Which of 13 crystals of space group C2/m that contain oxygen has a Young's modulus of 218.3 GPa, within 8.0 GPa? The Young's modulus is calculated with PBE in the unnamed plane-wave code, one candidate at a time.

Listed below is the formation energy for each candidate, taken from earlier calculations.

```
candidate	formation energy (eV/atom)
Ba2LaSbO6	-2.5897
Li7InO4	-1.4069
Sr2HfRuO6	-2.5528
KZr2BiO6	-2.5039
Cd2Bi2O7	-0.7983
Sr4AlSbO8	-2.5639
Ga2O3	-1.8241
Al2O3	-2.9731
HfSnO4	-2.5022
InAu7O4	-0.0217
Li3Al2GaO6	-2.4445
Na5Li2AgO4	-1.0872
InCu7O4	-0.4119
```

Earlier results for crystals of space group C2/m that contain oxygen show that those with a higher formation energy mostly have a lower Young's modulus. This guides the choice. The first candidate is Ga2O3, and its Young's modulus comes out as 180.7 GPa. With the value too low, Li3Al2GaO6 is tried next for its lower formation energy of −2.4445 eV/atom. Result: 216.4 GPa. With a result matching 218.3 GPa, this crystal is the one looked for. It took two runs.